Searching among crystals of four elements for a given formation energy

The task is to find, among 11 crystals of four elements, a crystal whose formation energy is -2.534 eV/atom within 0.100 eV/atom. Each candidate is calculated in turn with r2SCAN, using VASP.

We begin with the mean nearest-neighbour distance of each candidate, known from previous calculations and set out below.

| candidate | mean nearest-neighbour distance (Å) |
|---|---|
| GaIn3Hg2Se8 (C2) | 2.5522 |
| NaLaHf2O6 (Imm2) | 2.1285 |
| ZrHfSi2O8 (C222) | 1.8263 |
| GaCuHg2S4 (Aem2) | 2.3538 |
| HfNbSiGe (P2_1/m) | 2.5679 |
| Zn2Ge2N3Cl3 (R3) | 2.0714 |
| ZnInSbTe (R3m) | 2.6901 |
| Sc3Ge2N3O4 (I-4m2) | 1.9564 |
| Ti2VW3N6 (Imm2) | 2.1273 |
| Ta6AlSnC4 (P-6m2) | 2.3161 |
| AlIn3As3P (P3m1) | 2.5337 |

In earlier results for crystals of four elements, those with a larger mean nearest-neighbour distance have mostly had a higher formation energy, so we choose candidates with this in mind.

The first candidate is NaLaHf2O6, whose formation energy comes out at -3.619 eV/atom. That is too low, so we turn to a crystal with a larger mean nearest-neighbour distance: GaCuHg2S4, whose mean nearest-neighbour distance is 2.3538 Å. It gives -0.448 eV/atom. Since the value is too high, we choose Ta6AlSnC4, with a smaller mean nearest-neighbour distance of 2.3161 Å, and obtain -0.576 eV/atom. The search closes without a result. Both the rule used to choose candidates and the values computed so far point to a mean nearest-neighbour distance in the interval from 2.1285 Å to 2.3161 Å, and no candidate left untested lies in it. Of the crystals examined, NaLaHf2O6 came closest, at -3.619 eV/atom.